Search over share of Cl replaced by Br for ZrCl4 (P2/c). Target lattice parameter c: 6.4757 Å ± 0.0200 Å. Method PBE+D3(BJ), program VASP 6.6.1. The grid of settings is fixed at 0, 37.5, 50, 75 and 100 %, so every run has to use one of these.

First run at 100 % gives 6.5345 Å. Too high on the first run, which already used an extreme setting. The search can only continue on the opposite side. 50 % gives 6.3518 Å. Drawing a line through the last two results gives about 84 %. At 75 % the result is 6.4620 Å. That meets the target of 6.4757 Å within tolerance. Search closed after three runs.